This search aimed to find the biaxial strain in the (001) plane that brings the in-plane stress of LiC (Immm) to -1.49 GPa, within 0.30 GPa. All runs used MACE-MPA-0 in MACE. Runs were only possible at -2, -1, +1 and +2 %.

A first run was made at -2 % and gave -3.07 GPa.

Because more stretching needs more tensile stress and the last result was too low, the next setting followed directly: +1 %. Its run gave 1.44 GPa.

Following a straight line through the last two points, the target should be reached near -0.9 %. We used -1 %, the nearest available setting, and obtained -1.52 GPa.

This was within the tolerance, so the search ended after three runs.

The table below lists every run in the order it was carried out.

```
strain (%),in-plane stress (GPa)
-2,-3.07
1,1.44
-1,-1.52
```